This report tracks a search among 13 point defects in crystals that contain tantalum for a change in volume per atom of −0.581 % within 0.100 %, using PBE+D3(BJ) in VASP 6.6.1, one candidate per run. Earlier calculations have already provided the distance to the site's neighbours of every candidate:

```
candidate,crystal structure,defect,mean distance to neighbours (Å)
TaW3Se8,P-6m2,4.17% P,2.420
TaWSe4,P-6m2,"S-doped, cell of 24 atoms",2.423
HfTaSe4,P-6m2,"As-doped, cell of 24 atoms",2.670
Ta2Se,P4/nmm,"Nb-doped, cell of 24 atoms",2.779
TaSnSe4,P-3m1,6.25% As,2.588
TaMoSe4,P-3m1,"I-doped, cell of 36 atoms",2.799
TaWTeS3,P3m1,8.33% N,2.039
TaNbW2S8,Pmm2,"Bi-doped, cell of 24 atoms",2.664
TaSn2Se6,P-3m1,"Sb-doped, cell of 36 atoms",2.739
TaSnSe2S2,P3m1,12.5% Cl,2.724
TaS2,P6_3/mmc,"As-doped, cell of 24 atoms",2.604
TaReMo2S8,Imm2,6.25% Sb,2.768
TaWSe3S,Pm,16.7% As,2.670
```

Earlier results show that for point defects in crystals that contain tantalum the distance to the site's neighbours and the change in volume per atom mostly rise together: a larger distance to the site's neighbours, a larger change in volume per atom. The choice follows this rule.

The first calculation, for TaSnSe2S2 with 12.5% Cl, gives 1.196 %. This is too high, so next is a crystal with a smaller distance to the site's neighbours: TaSnSe4 with 6.25% As, with 2.588 Å. It gives −0.564 %. The target of −0.581 % is met, and the search ends with this crystal.